**Tuning the mean nearest-neighbour distance of SnC (wurtzite) by biaxial strain in the (0001) plane**

For SnC (wurtzite), the biaxial strain in the (0001) plane is varied until the mean nearest-neighbour distance comes within 0.0010 Å of 2.2111 Å, with each setting calculated in SIESTA 5.4.2 at the optB88-vdW level. Runs are restricted to the settings -0.75, 0, +0.75 and +1.5 %.

The initial setting is 0 %, for which the calculation gives 2.2228 Å.

Because stretching a crystal usually moves its atoms apart and the current value is too high, -0.75 % is chosen for the next run. It yields 2.2113 Å. With this result inside the tolerance, the search is complete after two runs.